Our target is a mean nearest-neighbour distance of 2.5435 Å for HfTi3Si4 (Pm), within 0.0020 Å. We vary the biaxial strain in the (001) plane and calculate each setting with PET-OMat-S in UPET 0.3.1. The answer has to come from a fixed set of settings, because runs are possible only at -1.2, 0, +1.2 and +2.4 %.

At 0 %, our first run yields 2.5128 Å.

So far the result is too low. We know that stretching a crystal usually moves its atoms apart. This points us to +1.2 %, and the run there gives 2.5284 Å.

A linear estimate from the last two runs points to about +2.4 %. We run at +2.4 %, the closest setting we have, and get 2.5442 Å.

This is within the tolerance, so the search stops here.